We want to find the biaxial strain in the (001) plane at which Cu3Sn (Pmmn) has a mean nearest-neighbour distance of 2.5975 Å, give or take 0.0002 Å. To find it, we run PET-OMAD-S in UPET. We can only run the calculation at a fixed set of settings, namely -1.5, -0.75, 0, +0.75 and +1.5 %.

Our first setting is 0 %, and it gives 2.5947 Å. The current value is too low. It is known that stretching a crystal usually moves its atoms apart. Following that, the next setting is +1.5 %, with a result of 2.5979 Å.

Since the target falls between what we got at 0 % and at +1.5 %, the next run is at +0.75 %, in between. That gives 2.5974 Å. So the result falls within the tolerance, and the search is finished after three runs.